Determination of the biaxial strain in the (111) plane at which Ge3N4 (Fd-3m) attains a target minimum direct gap

It was to be determined at which biaxial strain in the (111) plane the minimum direct gap of Ge3N4 (Fd-3m) comes to 3.008 eV within 0.030 eV. Calculations were performed with GPAW 26.7.0 at the HSE06@PBE level. The geometries used were obtained from a preceding relaxation with LDA. Runs are available at -1, 0, +1 and +2 % only.

The first run, at 0 %, gave 3.486 eV. The first value lies above the target. To establish which way to proceed, a second run was carried out at +2 %. The result was 2.994 eV. This lies within the tolerance, and the search is ended. Interpolation between the runs places the exact target of 3.008 eV at about +1.94 %.